# Searching crystals that contain cadmium for a target formation energy

Among 13 crystals that contain cadmium, I look for a formation energy of -0.2769 eV/atom within 0.0400 eV/atom. Each candidate is calculated in turn with LDA in CP2K 2026.2. I start from the volume per atom values of the candidates, known from earlier calculations and collected in the following table.

```
candidate	structure	volume per atom (Å³)
Cd2Sn2TeSe2S	Pmm2	24.28
Cd4TeSe3	P4/mmm	23.15
Zn5CdS6	P3m1	19.57
LaCdHg2	Heusler	23.73
Mg2ZnCd2O5	Cm	13.13
Cd4HgS5	Imm2	24.47
ZnCdHgS3	Imm2	22.46
KCdHCO3	P-6m2	12.67
Cd2Ag3BiO6	C2/m	15.29
KYCdN2	P-4m2	21.08
CdSn5O6	P4mm	16.57
ZnCdSeS	Pmm2	22.92
ZnCd2Hg2Te5	R3m	32.43
```

Earlier results for crystals that contain cadmium show that those with a larger volume per atom mostly have a higher formation energy. I use this trend to guide the choice of the next candidate.

I begin with CdSn5O6 and find a formation energy of -1.2553 eV/atom. The value lies below the target, so I select Cd4HgS5, with a larger volume per atom of 24.47 Å³. I find -0.5885 eV/atom. The result falls short of the target. I therefore choose ZnCd2Hg2Te5, whose volume per atom is larger at 32.43 Å³, and obtain -0.2767 eV/atom. This crystal matches the target of -0.2769 eV/atom within the tolerance, so it is the one I was looking for. The search took three runs.